Suppose we need a crystal with a longitudinal speed of sound of 3.571 km/s, within 0.090 km/s, and we have 11 crystals that contain antimony to choose from. The longitudinal speed of sound is calculated with PBEsol in GPAW, one candidate at a time. The table below lists the mean nearest-neighbour distance of all candidates, taken from calculations done earlier.

```
candidate       structure  mean nearest-neighbour distance (Å)
Na3Sb            P6_3/mmc                               3.1019
MnNiSb       half-Heusler                               2.5183
In3AgSb2Te2         P-4m2                               2.7783
CaAuSb       half-Heusler                               2.9048
Al4SbAs2P              Pm                               2.4477
ZnGeSb2             I-42d                               2.6175
Cs2NaSbCl6          Fm-3m                               2.8676
ZnCdSn2Sb4            I-4                               2.6955
LuNiSb       half-Heusler                               2.6736
CuPtSb2             P-3m1                               2.6698
Al8SbAs7               Pm                               2.4707
```

To choose among the candidates, we rely on earlier results for crystals that contain antimony. In those, a larger mean nearest-neighbour distance has mostly been accompanied by a lower longitudinal speed of sound.

A first calculation for MnNiSb gives 5.080 km/s. The result is too high. Following our rule, we turn to Cs2NaSbCl6, which has a larger mean nearest-neighbour distance of 2.8676 Å, and obtain 3.222 km/s. A linear estimate from the last two results gives a mean nearest-neighbour distance of about 2.8020 Å. The closest remaining candidate is In3AgSb2Te2, at 2.7783 Å. The result is 3.387 km/s. From a linear estimate based on the last two results, the target lies at a mean nearest-neighbour distance of about 2.6787 Å. Among those left, LuNiSb is nearest (2.6736 Å) and gives 4.465 km/s. Estimate by straight line: mean nearest-neighbour distance ≈ 2.7604 Å. Next ZnCdSn2Sb4 (2.6955 Å): 3.571 km/s. This crystal therefore meets the target of 3.571 km/s within the tolerance, and the search stops after five runs.